We sought the pressure at which the lattice parameter b of AgW3 (Cmmm) reaches 4.3580 Å, within 0.0010 Å, using PBEsol calculations in VASP. Only the settings 0, 1.5, 3 and 4.5 GPa can be computed.

A first calculation at 1.5 GPa yielded 4.3768 Å. So far the result is too high. It is known that pressure usually shortens the lattice parameters. The search therefore moves to 3 GPa. There the value is 4.3670 Å. A straight line through the last two runs reaches the target at about 4.4 GPa. The nearest available setting is 4.5 GPa, which gave 4.3577 Å. This lies within the tolerance of the target value. No further runs are needed.